The question here is at which pressure the lattice parameter c of CuAg3Br2Cl2 (R-3m) reaches 38.7621 Å, within 0.0300 Å, and we answer it with PBE calculations in VASP. What we have to work with is a fixed set of settings, namely 0, 1, 2, 3 and 4 GPa.

The first run is at 0 GPa, and it comes out at 39.4063 Å.

What we have so far is too high. Physics helps here: pressure usually shortens the lattice parameters. Following that, the next setting is 2 GPa, and it gives 39.0216 Å.

A straight line through the last two runs reaches the target at about 3.3 GPa. The nearest setting we can use is 3 GPa, and it gives 38.8752 Å.

The linear estimate from the last two runs is about 3.8 GPa. We take 4 GPa, as close as we can get, which gives 38.7568 Å.

That result is within the tolerance, and the search ends.